Calculations with Quantum ESPRESSO 7.5 at the PBEsol level are used to find the biaxial strain in the (0001) plane at which ScInN2 (R3m) has a mean nearest-neighbour distance of 2.0976 Å ± 0.0009 Å. Runs exist for -1.6, -0.8, 0, +0.8 and +1.6 % only. Other settings are not covered.

At 0 %, the first calculation yields 2.1021 Å.
The current value is too high. Since stretching a crystal usually moves its atoms apart, the next setting is -0.8 %, which gives 2.0977 Å.
That lies within the tolerance, so no further runs are made.